### Finding the biaxial strain in the (110) plane at which Co2SiO4 (spinel) reaches a target mean nearest-neighbour distance

For Co2SiO4 (spinel), the aim is to find the biaxial strain in the (110) plane at which the mean nearest-neighbour distance comes to 1.7747 Å, within 0.0004 Å, using PBEsol calculations in Quantum ESPRESSO. Within this work, runs are possible at 0, +0.8, +1.6 and +2.4 % and at no other settings.

First, +1.6 % is tried, giving 1.7775 Å.

It is known that stretching a crystal usually moves its atoms apart. With the present value too high, the next run therefore uses +0.8 %, which yields 1.7746 Å. Reaching 1.7746 Å at +0.8 %, the run meets the target of 1.7747 Å. The search took two runs.